Search among crystals that contain titanium for a target mean nearest-neighbour distance

Sought: one of 12 crystals that contain titanium with a mean nearest-neighbour distance of 2.4818 Å, within 0.0200 Å. Candidates are calculated one at a time with r2SCAN+rVV10 in the unnamed plane-wave code.

The candidates and their known mean atomic mass are as follows.

```
candidate,mean atomic mass (u)
TiZn2GeO6 (R3),34.7
TiIrSi (P-62m),89.4
Ti2VCN2 (P3m1),31.1
Ti2AlMo (Heusler),54.7
Lu2Ti2O7 (Fd-3m),50.7
Ti2Te2C (I4/mmm),72.6
Ti3Co7Mo3 (R3m),64.9
BaTi2PbO6 (P4/mmm),53.6
Ba2TiSnO6 (P4mm),53.7
SrTiO3 (cubic perovskite),36.7
Ti2Se2C (I4/mmm),53.1
Ti3AlN4 (R-3m),28.3
```

Within crystals that contain titanium, earlier results show mean atomic mass and mean nearest-neighbour distance mostly rising together, a higher mean atomic mass with a larger mean nearest-neighbour distance. This guides the search.

The search starts with Ti2Se2C, which gives 2.2872 Å. The value falls short of the target, so the next candidate has a higher mean atomic mass. Ti2Te2C, at 72.6 u, gives 2.3772 Å. The result lies below the target, so TiIrSi is tried next, as its mean atomic mass is higher (89.4 u). It gives 2.4850 Å. That is close enough to the target, and this crystal is the one looked for.